Crystals that contain silver screened for a target band gap

Among 10 crystals that contain silver, the task is to find one with a band gap of 0.287 eV, within 0.060 eV. The band gap is calculated with AM05 in Quantum ESPRESSO 7.5, one candidate at a time. Structural relaxation was done in advance with r2SCAN, and these calculations start from the relaxed structures. The known mean atomic mass of all candidates is listed below.

| candidate | structure | mean atomic mass (u) |
|---|---|---|
| NaAgO | I4/mmm | 49 |
| CdCuAgSiS4 | I-4 | 55 |
| Zn2CuAg | P4/mmm | 76 |
| AgCNO | R3m | 37 |
| Ag6AsPS6 | R3 | 68 |
| In2Ag2SeS3 | C2 | 78 |
| AlAgO2 | R-3m | 42 |
| NaAgO | half-Heusler | 49 |
| GaAgO2 | R-3m | 52 |
| Ag3AsS3 | R3c | 71 |

Since earlier results for crystals that contain silver mostly pair a higher mean atomic mass with a smaller band gap, the mean atomic mass of each candidate serves as a guide to its band gap.

The first candidate is GaAgO2, and its band gap comes out at 0.619 eV. The result is above the target. We therefore move to a crystal with a higher mean atomic mass, namely CdCuAgSiS4 (55 u), which gives 0.860 eV. For CdCuAgSiS4, the value moved away from the target rather than toward it. The mean atomic mass is therefore not all that counts, and the search goes on. Since the value is too high, the next choice is Ag6AsPS6, with a higher mean atomic mass of 68 u. The result is 1.089 eV. The result for Ag6AsPS6 moved away from the target, against the rule of thumb, so the mean atomic mass does not settle the matter on its own. The search continues. Since the value is too high, the next choice is In2Ag2SeS3, with a higher mean atomic mass of 78 u. The result is 0.247 eV. This meets the target: In2Ag2SeS3 gives 0.247 eV. In total, four runs were needed.